The strain along [0001] under uniaxial stress at which SiO2 (P3_121) reaches a target volume per atom

This entry records a search for the strain along [0001] under uniaxial stress that brings the volume per atom of SiO2 (P3_121) to 13.096 Å³, with a tolerance of 0.020 Å³. Each run uses PBEsol in GPAW. Runs can be carried out at 0, +1.2, +2.4 and +3.6 %, and nowhere in between.

At 0 %, the first calculation gives 12.855 Å³. At this stage the result is too low. It is known that stretching a crystal usually gives it more volume, so the search moved to +1.2 %, which gave 12.969 Å³. A linear estimate from the last two runs puts the target at roughly +2.5 %. The closest setting available is +2.4 %, and it gives 13.095 Å³. This lies within the tolerance, so the search ends here.

Below is the full set of runs, listed in the order performed.

```json
[
  {"strain (%)": 0, "volume per atom (Å³)": 12.855},
  {"strain (%)": 1.2, "volume per atom (Å³)": 12.969},
  {"strain (%)": 2.4, "volume per atom (Å³)": 13.095}
]
```